## Finding the biaxial strain in its plane at which PtSnS4 (single layer) reaches the wanted mean nearest-neighbour distance

The question here is at which biaxial strain in its plane the mean nearest-neighbour distance of PtSnS4 (single layer) reaches 2.424 Å, within 0.002 Å. I answered it with PBEsol calculations in GPAW. Keep in mind that we can run it at 0, +1.2, +2.4 and +3.6 %, and at no other setting.

The first run, at 0 %, gave 2.413 Å.

Up to now the value is too low. It is known that stretching a crystal usually moves its atoms apart. Following that, the search moves on to +1.2 %, where the result is 2.421 Å.

The direction was right, but the step was too small. The next run, at +2.4 %, gave 2.429 Å.

+1.2 % and +2.4 % are neighbouring settings, and the target of 2.424 Å lies between their results, but neither comes within the tolerance. The closer of the two is +1.2 %, at 2.421 Å. A straight line between the two results would reach 2.424 Å at about +1.7 %.